This search looks for the share of Sc replaced by Al at which the band gap of YSc5N6 (P2/m) comes to 2.20 eV, within 0.10 eV. Each run uses mBJ in VASP 6.6.1. The structures used here were relaxed with PBEsol before these calculations were made. Only the values 0, 20, 60, 80 and 100 % can be sampled in the calculations.

The first run, at 100 %, gives 2.87 eV. Run one used the outermost setting, and the value came out too high. The remaining settings are all on one side. The search moved to 60 %. This run gave 1.69 eV.

From a straight line through the last two points, the target lies at about 77 %. The run at 80 % gives 2.26 eV. The value is within the tolerance. No further runs are needed. The search took three runs.